Which share of Cr replaced by Mo puts the density of NbCr2 (cubic Laves) at 8.079 g/cm³, allowing 0.060 g/cm³ either way? Runs with HSE06 in the unnamed plane-wave code provide the answer. The calculations could be run only at 0, 25, 50, 75 and 100 %.

A first run at 25 % returns 8.416 g/cm³. That is too high. A single run does not show which way to go, so a second run follows at 75 %. It gives 9.059 g/cm³. The last step went the wrong way. So the next run is at 0 %, on the other side. It gives 8.068 g/cm³. It lies within the tolerance of the target. No further run is needed.